The pressure at which BaPbPI (Pmm2) reaches a target density

The question here is which pressure gives BaPbPI (Pmm2) a density of 4.637 g/cm³, to within 0.020 g/cm³. Calculations with PBE, run in GPAW, are used to answer it. The possible settings for a run are limited to 0, 0.5, 1, 1.5 and 2 GPa, so the answer has to be found among these values.

A first calculation at 0 GPa returns 4.262 g/cm³. Because pressure raises the density, a result that is too low tells us which side to search next. The protocol takes 1 GPa and obtains 4.524 g/cm³.

From the last two results a linear estimate of 1.43 GPa follows. The nearest available setting to this is 1.5 GPa, which gives 4.634 g/cm³. The deviation from the target is now within the tolerance. The search therefore ends after three runs.